The question is which of 13 crystals that contain yttrium has a density of states near the Fermi level of 0.546 states/eV per atom, within 0.040 states/eV per atom. The density of states near the Fermi level is calculated with LDA in SIESTA, one candidate at a time. The input structures had been relaxed with r2SCAN. Below is the mean atomic mass of each candidate, known before the search.

```json
[
  {"candidate": "Y4InAgHg2", "structure": "R-3m", "mean atomic mass (u)": 122.44},
  {"candidate": "YNbCoAu", "structure": "Amm2", "mean atomic mass (u)": 109.43},
  {"candidate": "YGa3", "structure": "Cu3Au type", "mean atomic mass (u)": 74.52},
  {"candidate": "Y4HfN5", "structure": "I4/m", "mean atomic mass (u)": 60.41},
  {"candidate": "YNbN2", "structure": "P6_3/mmc", "mean atomic mass (u)": 52.46},
  {"candidate": "Y2GeO4", "structure": "I4/mmm", "mean atomic mass (u)": 44.92},
  {"candidate": "YZrN2", "structure": "R-3m", "mean atomic mass (u)": 52.04},
  {"candidate": "YRh2Si2", "structure": "I4/mmm", "mean atomic mass (u)": 70.18},
  {"candidate": "Y6O", "structure": "P-31m", "mean atomic mass (u)": 78.49},
  {"candidate": "YCd2PC", "structure": "P4mm", "mean atomic mass (u)": 71.34},
  {"candidate": "Ca2YPC", "structure": "P4/mmm", "mean atomic mass (u)": 42.41},
  {"candidate": "YMg2PC", "structure": "P4mm", "mean atomic mass (u)": 36.10},
  {"candidate": "YGe", "structure": "Cmcm", "mean atomic mass (u)": 80.77}
]
```

Earlier results for crystals that contain yttrium show a trend. Those with a higher mean atomic mass mostly have a higher density of states near the Fermi level. This trend guides the choice of candidates.

1. The first crystal tried is Ca2YPC, with a density of states near the Fermi level of 0.159 states/eV per atom.
2. The value is too low. The next crystal, YCd2PC, has a higher mean atomic mass of 71.34 u. The result is 0.135 states/eV per atom.
3. The result for YCd2PC moved away from the target, against the rule of thumb. So the mean atomic mass is not all that counts. The search goes on. Since the result is too low, we pick a crystal with a higher mean atomic mass, namely YNbCoAu (109.43 u), and get 0.534 states/eV per atom.

The result is within the tolerance of the target. This crystal is the answer, found after three runs.